RbKBrF (Pmmm): minimum direct gap against pressure

Question: at which pressure does the minimum direct gap of RbKBrF (Pmmm) reach 4.74 eV, within 0.01 eV? Calculations with PBEsol in GPAW 26.7.0 answer it. We can run at 0, 1, 2 and 3 GPa only.

At 0 GPa, the first run gives 4.46 eV.
The opening run took the outermost setting and fell short of the target. This leaves a single direction open. Moving to 1 GPa gives 4.58 eV.
A straight line through the last two runs reaches the target at about 2.3 GPa. The nearest available setting, 2 GPa, gives 4.67 eV.
A straight line through the two latest runs hits the target at about 2.8 GPa. At 3 GPa, the nearest available setting, the result is 4.74 eV.
This meets the target of 4.74 eV within tolerance, and no further runs are needed.